# Finding the share of Ga replaced by Al that gives GaSb (zinc blende) a set maximum zone-centre vibration frequency

The task is to set the share of Ga replaced by Al so that the maximum zone-centre vibration frequency of GaSb (zinc blende) is 213.8 cm⁻¹, give or take 6.0 cm⁻¹. We use PBEsol calculations in VASP. Only the following settings are possible for the runs: 0, 25, 50, 75 and 100 %.

The first run is at 50 %. It gives 325.8 cm⁻¹. The value is too high. With only one run, we do not know which direction helps. We try 100 % next and get 336.0 cm⁻¹.

That step was in the wrong direction. The next run is at 0 %, on the opposite side. The result is 216.8 cm⁻¹. So the target of 213.8 cm⁻¹ is met within the tolerance. It took three runs.